## Finding the share of Ta replaced by V that gives TaB2 (P6/mmm) a target longitudinal speed of sound

At what share of Ta replaced by V does TaB2 (P6/mmm) reach a longitudinal speed of sound of 7.02 km/s, to within 0.20 km/s? Calculations with PBEsol in VASP 6.6.1 can settle this. The settings available are 0, 33.3, 66.7 and 100 %. No other values can be run.

Starting at 33.3 %, the run gives 7.72 km/s. Too high, but a single run doesn't show the trend. A second run at 66.7 % gives 8.86 km/s. From the last two results, a straight line hits the target at roughly 13 %. The nearest setting, 0 %, gives 6.97 km/s. That meets the target within the tolerance, and the search ends here.